Which of 10 films that contain magnesium has an ionisation energy of 5.174 eV, within 0.100 eV? Candidates were calculated one at a time with r2SCAN in the unnamed code.

The candidates, with their band gap from earlier calculations, were as follows.

| candidate | crystal structure | film | band gap (eV) |
|---|---|---|---|
| MgHgTe2(110) | I-42d | 6.8 Å | 1.9 |
| MgCdHg3S5(100) | Imm2 | 4.1 Å | 1.8 |
| Mg2SnS3(10-10) | P-3m1 | 16.4 Å | 1.2 |
| MgZn3O4(100) | – | 11 Å, Mg at the surface | 1.8 |
| NaMgF3(001) | Pnma | 5.4 Å | 6.5 |
| CaMgGe(110) | half-Heusler | 4.8 Å | 0.8 |
| Mg2Zn3CdO6(10-10) | P31m | 5.0 Å | 2.3 |
| MgZnSeS(11-20) | P3m1 | 6.0 Å | 3.3 |
| Mg4ZnO5(010) | Immm | 4.2 Å | 3.2 |
| Mg2C(111) | antifluorite | 18.8 Å | 1.1 |

The choice was guided by earlier results for films that contain magnesium, in which a larger band gap mostly went with a higher ionisation energy.

1. MgHgTe2(110) came first and gave an ionisation energy of 5.533 eV.
2. The value was above the target. A smaller band gap was needed, and MgZn3O4(100), at 1.8 eV, gave 5.259 eV.

This was the crystal that was sought, and the search stopped after two runs.